At which pressure does the lattice parameter a of NaZn2 (P6/mmm) reach 4.40 Å, within 0.01 Å? I answer this question with PW91 calculations in SIESTA 5.4.2. For this question, I am limited to 0, 4, 8 and 16 GPa.

My first run is at 0 GPa. The result is 4.61 Å.

My result is too high at this point. Since pressure usually shortens the lattice parameters, the next setting should be 8 GPa. It gives 4.50 Å.

Fitting a straight line through the two latest runs, I estimate 15.3 GPa. At 16 GPa, the closest setting available, the value is 4.40 Å.

The result is close enough to the target, so I end the search after three runs.